For Ta2NbVO8 (Imm2), the strain along [010] under uniaxial stress is sought that yields a density of 7.74 g/cm³, with a tolerance of 0.01 g/cm³. Answers are obtained from PBEsol calculations carried out with the unnamed code. The available runs are restricted to settings of -3, -1.5, 0, +1.5 and +3 %.

We begin at 0 %, which gives 7.76 g/cm³. The current value is too high. As stretching a crystal usually lowers its density, the appropriate next setting is +3 %, for which the calculation returned 7.63 g/cm³. The results at 0 % and +3 % bracket the target. A run at the intermediate setting +1.5 % gives 7.70 g/cm³. No available setting meets the target of 7.74 g/cm³ within the tolerance. The adjacent settings 0 % and +1.5 % bracket it, and the nearer result is that of 0 %, namely 7.76 g/cm³. A straight line between the two results would reach the target near +0.5 %.